Calculations with PBEsol in VASP 6.6.1 determine which biaxial strain in the (001) plane brings the in-plane stress of Ba2SrTi3O9 (Cmmm) to -3.90 GPa, within 0.70 GPa. The settings at which a run can be performed are -2, -1, +1 and +2 %, and no intermediate values are available.

A first calculation at -2 % gives -8.12 GPa.
With the result too low, the search turns to the side indicated by physics: more stretching needs more tensile stress. Accordingly, +1 % is run next and returns 3.44 GPa.
The last two runs define a straight line that meets the target at about -0.9 %. At -1 %, the nearest setting available, the result is -3.84 GPa.
With this result inside the tolerance of the target, the search is complete.